# Finding the biaxial strain in the (001) plane that gives Rb2TiCu2S4 (P4_2/mcm) the wanted band gap

The goal is a band gap of 2.62 eV for Rb2TiCu2S4 (P4_2/mcm), with a tolerance of 0.01 eV, and the setting we vary is the biaxial strain in the (001) plane. Each run is an HSE06 calculation in VASP 6.6.1. We took the structures as relaxed with r2SCAN and then ran the calculations on them. The set of possible runs is limited to -0.5, 0, +0.5 and +1 %.

The first run, at 0 %, gives 2.66 eV.

That's too high, but one run doesn't tell us which way to go, so we try +0.5 % next. It gives 2.70 eV.

Using a straight line through the two latest runs, we'd expect the target at about -0.50 %. We run the nearest setting, -0.5 %, and get 2.63 eV.

This is close enough to the target of 2.62 eV, and we can stop.